Picking, from crystals that contain selenium, a crystal with a chosen density

Using UPET 0.3.1 and PET-OMat-S, the density of 15 crystals that contain selenium is calculated candidate by candidate until one reaches 4.8 g/cm³ within 0.1 g/cm³. We start from the mean atomic mass, which is known for all candidates:

| candidate | structure | mean atomic mass (u) |
|---|---|---|
| MgSc4CdSe8 | F-43m | 67.7 |
| Mg3Cd4HgSe4S4 | P3m1 | 73.0 |
| InBiSe2 | R-3m | 120.4 |
| SnPb2Te2Se | P-3m1 | 144.5 |
| Sn4Se3S | Pm-3m | 93.0 |
| MnCu2SnSe2S2 | P-42_1m | 65.4 |
| NaBiP2Se6 | P2_1 | 76.8 |
| Mg3Zn5Se7S | Pm | 61.5 |
| CdHgSeS | I-4m2 | 106.0 |
| Mg2GeSe4 | I-4 | 62.4 |
| Ag2HgGeTe3Se | Cm | 118.8 |
| Cd4Te3Se | Cm | 113.9 |
| Zn3Cd5SeS7 | P3m1 | 66.3 |
| MgZn2CdSe2S2 | Cm | 61.2 |
| RbBiSe2 | R-3m | 113.1 |

For crystals that contain selenium, a higher mean atomic mass mostly goes with a higher density, as earlier results show. We use this to choose.

1. Starting with InBiSe2, the calculation gives a density of 6.8 g/cm³.
2. Too high, then. Next is MgSc4CdSe8, whose mean atomic mass of 67.7 u is lower, and it yields 4.4 g/cm³.
3. Next, a linear estimate gives a mean atomic mass of about 76.5 u, and NaBiP2Se6, with 76.8 u, is the closest candidate left. It gives 4.7 g/cm³.

That result matches the target of 4.8 g/cm³, and the search stops after three runs.